We look for the biaxial strain in the (0001) plane at which CaZnO2 (P3m1) has a volume per atom of 11.87 Å³, within 0.03 Å³, using PET-OMat-S in UPET. Runs are possible only at the following settings: -2, -1, 0, +1 and +2 %.

We start at +1 % and obtain 12.18 Å³.

The current result is too high. We know that stretching a crystal usually gives it more volume, so we move to −1 %, and the value there is 11.86 Å³.

That is within the tolerance, which ends the search after two runs.